Which of 12 crystals of space group Pc has an effective electron mass of 0.10 mₑ within 0.02 mₑ? Candidates calculated in turn with r2SCAN using VASP 6.6.1. Known values of band gap from previous calculations, per candidate:

<table>
<tr><th>candidate</th><th>band gap (eV)</th></tr>
<tr><td>Na2AlGaTe4</td><td>2.2</td></tr>
<tr><td>Na2ZnSiO4</td><td>3.9</td></tr>
<tr><td>GeSnO4</td><td>3.2</td></tr>
<tr><td>ZnCd2HgS4</td><td>1.1</td></tr>
<tr><td>Ga2Cu2Te3S</td><td>0.4</td></tr>
<tr><td>ScIn3O6</td><td>2.5</td></tr>
<tr><td>Ga4SnSe7</td><td>2.1</td></tr>
<tr><td>Li2ZnSnS4</td><td>2.8</td></tr>
<tr><td>ScTaO4</td><td>3.5</td></tr>
<tr><td>AlIn3N4</td><td>0.8</td></tr>
<tr><td>ZrSnS4</td><td>0.7</td></tr>
<tr><td>MgZnCl4</td><td>5.3</td></tr>
</table>

Earlier results for crystals of space group Pc show that a larger band gap mostly goes with a larger effective electron mass. This guides the choice of candidates here.

1. The first candidate, ScTaO4, gives 1.31 mₑ.
2. Above target, so smaller band gap next: Ga2Cu2Te3S, band gap 0.4 eV, gives 0.12 mₑ.

This is the crystal sought. Search closed.